The aim was to find the biaxial strain in the (001) plane at which the in-plane stress of Nb2AsP (Cc) reached -5.4 GPa, within 0.5 GPa. This was answered with r2SCAN calculations in VASP. No runs were possible between or beyond the listed settings, which were -1.6, -0.8, +0.8 and +1.6 %.

The search began at +0.8 %, which gave 2.5 GPa. The result up to this point was too high, and more stretching needs more tensile stress. The search therefore went on with -0.8 %, which gave -3.1 GPa. A linear estimate from the last two runs put the target at about -1.46 %. The run was made at -1.6 %, the nearest available, and gave -5.7 GPa. That met the target of -5.4 GPa within the tolerance, so the search stopped.

A record of all runs, in the order in which they were performed, is given below.

```
strain (%)  in-plane stress (GPa)
0.8                           2.5
-0.8                         -3.1
-1.6                         -5.7
```